For Ta4VWC6 (P3m1), the biaxial strain in the (0001) plane is to be found at which the mean nearest-neighbour distance equals 2.1771 Å within 0.0010 Å. To this end, a series of calculations is performed in UPET with PET-MAD-S 1.6. Runs were possible at -3.6, -2.4, -1.2 and 0 % only, and the discussion below is confined to these settings.

A first run is made at 0 %, yielding 2.1854 Å. At -1.2 %, the calculation gives 2.1769 Å. This setting was selected because the preceding value was too high and because stretching a crystal usually moves its atoms apart. With this result, the target of 2.1771 Å is met within the tolerance, and the search concludes after two runs.